## A search of crystals that contain nitrogen for a given density

The task is to find, among 16 crystals that contain nitrogen, one with a density of 13.467 g/cm³, within 0.400 g/cm³. Candidates are calculated one by one with MACE-MPA-0 in MACE 0.3.16. The table lists the mean atomic mass of each candidate, which is already known:

| candidate | structure | mean atomic mass (u) |
|---|---|---|
| YAl4InN6 | Cm | 32.97 |
| W2MoN3 | I4/mmm | 84.28 |
| WN | wurtzite | 98.92 |
| YSc2In2N5 | R-3m | 47.85 |
| ZrHfTi2Nb2N6 | P3m1 | 52.94 |
| Nb4WC2N3 | P-6m2 | 62.15 |
| GaIn5N6 | Cm | 60.66 |
| ZrHf2WN4 | P3m1 | 86.01 |
| AlBPN | Pmc2_1 | 20.69 |
| Ge2N2O | Cmc2_1 | 37.85 |
| YSc4InN6 | Amm2 | 38.97 |
| Al3InAs3N | Cm | 54.32 |
| Al2GaP2N | I-4m2 | 33.27 |
| ZrHfN | Cmmm | 94.57 |
| HfNb2CN2 | Immm | 67.39 |
| Ga6As3P2N | P3m1 | 59.92 |

Among crystals that contain nitrogen, those with a higher mean atomic mass mostly have a higher density. We use this trend to choose the next candidate.

We start with Al2GaP2N, which gives 3.331 g/cm³.

The value falls short. A higher mean atomic mass should help, so WN (98.92 u) is next. It gives 13.659 g/cm³.

The result matches the target within the tolerance. The search ends with this crystal after two runs.